## Matching a required formation energy within a set of crystals that contain titanium

The search covers 12 crystals that contain titanium and stops at one whose formation energy is -0.842 eV/atom, within 0.050 eV/atom. Calculations use PET-MAD-S 1.6 in UPET, one candidate per run. The following table lists the mean nearest-neighbour distance for each candidate, taken from earlier calculations.

| candidate | structure | mean nearest-neighbour distance (Å) |
|---|---|---|
| Ti3Al2RuN2 | P3m1 | 2.2249 |
| HfTiCu2Ge2 | Cmcm | 2.5619 |
| Ti3W5 | Im-3m | 2.7483 |
| Ti5C2N3 | C2/m | 2.1268 |
| Ti3Mo5N8 | Pmm2 | 2.1283 |
| ZrHfTi2N4 | Pmm2 | 2.1850 |
| ZrTiSi2 | Pmc2_1 | 2.5330 |
| TiTaS2 | Imm2 | 2.4873 |
| KTiCuN2 | P-4m2 | 2.1782 |
| ZrHf4TiN4 | Pm | 2.2406 |
| Ti2Mo2CN | Imm2 | 2.0355 |
| TiGa3 | I4/mmm | 2.6690 |

Earlier results for crystals that contain titanium show that those with a larger mean nearest-neighbour distance mostly have a higher formation energy. The search uses this to choose the next candidate.

Calculation of HfTiCu2Ge2 comes first and gives -0.507 eV/atom. Too high. The next candidate, TiTaS2, has a smaller mean nearest-neighbour distance of 2.4873 Å and gives -1.258 eV/atom. A straight line through the last two results puts the target at a mean nearest-neighbour distance of about 2.5286 Å. Of the remaining candidates, ZrTiSi2 comes nearest, at 2.5330 Å, and gives -0.858 eV/atom. The value meets the target -0.842 eV/atom within the tolerance, so this crystal is the result of the search.